# VAlBi (P3_112): finding the share of Bi replaced by Sb that gives a chosen mean nearest-neighbour distance

Using PBE in VASP, I searched for the share of Bi replaced by Sb that brings the mean nearest-neighbour distance of VAlBi (P3_112) to 2.7824 Å, within 0.0030 Å. The settings are limited to 0, 33.3, 66.7 and 100 %, so any run has to use one of them.

The search began at 66.7 %, with a result of 2.7622 Å. The value is too low, and one run alone does not show the direction. A second run at 33.3 % gave 2.7828 Å. Since this lies within the tolerance, no further runs were needed. The search took two runs in total.